**Matching a required minimum direct gap within a set of crystals of space group R3m that contain arsenic**

Among 12 crystals of space group R3m that contain arsenic, one is sought whose minimum direct gap equals 0.20 eV within 0.04 eV. The candidates are calculated one after the other with PBE in CP2K 2026.2.

The table below lists the mean atomic mass of each candidate, which is already known.

```
candidate    mean atomic mass (u)
Al4GaAs4P                      51
Al3In4As4P3                    67
Ga5AsP4                        55
AlBAsN                         32
Al4GaSbAs4                     60
Al5Sb3As2                      65
Al2Ga2AsP3                     45
Al4In3As3P4                    57
AlBSbAs                        59
Al2In5As3P4                    70
Al5AsP4                        33
Ga4As3P                        67
```

Among crystals of space group R3m that contain arsenic, the minimum direct gap has in earlier results mostly fallen as the mean atomic mass rises, and the search is guided accordingly.

1. The first crystal calculated is AlBSbAs, with a result of 1.18 eV.
2. The value is too high. Taking Al2In5As3P4 next, whose mean atomic mass is 70 u and thus higher, gives 0.18 eV.

The search is thus complete: this crystal meets the requirement within the tolerance.